Using CP2K with PBE, we search for the biaxial strain in the (001) plane at which the mean nearest-neighbour distance of CsAgO (I4/mmm) equals 2.425 Å, allowing 0.003 Å. Runs can be performed at -2, -1, 0, +1 and +2 %, but not at any intermediate setting.

We start at -2 %, which gives 2.381 Å.

The result so far is too low. Since stretching a crystal usually moves its atoms apart, we move to 0 %, which gives 2.410 Å.

By a linear estimate the target lies near +1.0 %. The nearest setting we can use is +1 %, which gives 2.425 Å.

This is within the tolerance, so the search ends here after three runs.